For Y2AlSi2 (Immm), we look for the biaxial strain in the (001) plane at which the density comes to 4.24 g/cm³ within 0.01 g/cm³. All runs use PET-OMat-S and are done in UPET 0.3.1. Runs can be done at -0.75, 0, +0.75 and +1.5 %, but not at any setting in between or beyond.

The first run, at +0.75 %, gives 4.19 g/cm³. So far the value is too low. Since stretching a crystal usually lowers its density, the next setting to try is −0.75 %, which gives 4.29 g/cm³. Drawing a straight line through the last two points puts the target near 0.00 %, so we run at 0 %, the closest setting available, and get 4.24 g/cm³. That meets the target of 4.24 g/cm³. The search is complete after three runs.